The goal is the strain along [0001] under uniaxial stress at which Co2Ni2RuSi10 (R3m) has a volume per atom of 13.042 Å³, to within 0.009 Å³. Each run uses PBEsol in VASP 6.6.1. The choice of setting is limited to -1.2, 0, +1.2 and +2.4 %.

A first calculation at 0 % gives 13.088 Å³.

Current value: too high. Because stretching a crystal usually gives it more volume, we move to −1.2 %. Result: 13.038 Å³. This meets the target, 13.042 Å³, within the tolerance. The search took two runs.